Sought: the share of P replaced by As that gives CdGeP2 (R3m) a mean nearest-neighbour distance of 2.3858 Å ± 0.0060 Å. Method: PET-OMAD-S. Program: UPET 0.3.1. Calculations are available only at 0, 37.5, 50, 87.5 and 100 %.

Starting at 50 %, the value obtained is 2.4038 Å. The result lies above the target. To find out which way the value moves, a run at 87.5 % is made, giving 2.4389 Å. The straight line through the previous two results meets the target at roughly 31 %, so the next run is at 37.5 %, the closest setting available. It gives 2.3861 Å. The deviation from the target 2.3858 Å is within the tolerance, so the search stops here.